The aim is to find the thickness of a film with (11-20) faces at which the mean nearest-neighbour distance of HfSi (NiAs type) comes to 2.6339 Å, within 0.0010 Å, using PBE calculations in GPAW 26.7.0. Calculations can be carried out only at the following settings: 3.7, 5.6, 7.5 and 9.3 Å.

At 7.5 Å, the first run gives 2.6469 Å.

The result lies above the target, but one run cannot tell which way to move. At 9.3 Å, the second run gives 2.6580 Å.

Since the last step went the wrong way, the next run is made at 3.7 Å instead, giving 2.6340 Å.

This meets the target of 2.6339 Å within the tolerance, and no further runs are needed after three runs.